Identification of a crystal of prescribed density among crystals of two elements

Among 14 crystals of two elements, a crystal with a density of 9.7 g/cm³ (tolerance 0.3 g/cm³) is sought. Candidates are calculated one after the other with PBE using VASP 6.6.1. The candidates are listed below together with their known mean atomic mass.

```
candidate  structure  mean atomic mass (u)
TiTa         WC type                 114.4
MnH4           Im-3m                  11.8
GaSn2         I4/mmm                 102.4
SiS2           Im-3m                  30.7
Al4Cl          Pm-3m                  28.7
SiB2             R3m                  16.6
Hf2C          P4/mmm                 123.0
Si3S2          Pm-3m                  29.7
Ho3N       ReO3 type                 127.2
Mo3H          I4/mcm                  72.2
OsBr3      ReO3 type                 107.5
GaC4           Pm-3m                  23.6
TiO2            I4/m                  26.6
CaS        rock salt                  36.1
```

The choice is guided by earlier results for crystals of two elements, in which the density is mostly higher where the mean atomic mass is higher.

For Mo3H, the first candidate, a density of 8.8 g/cm³ is calculated. As the value lies below the target, GaSn2 is selected, having a higher mean atomic mass of 102.4 u. It gives 6.8 g/cm³. The result for GaSn2 moved away from the target, contrary to the rule of thumb, so the mean atomic mass is evidently not the only factor. The search is continued. As the value lies below the target, Hf2C is selected, having a higher mean atomic mass of 123.0 u. It gives 9.7 g/cm³. The target, 9.7 g/cm³, is met by this crystal, which is therefore the one sought.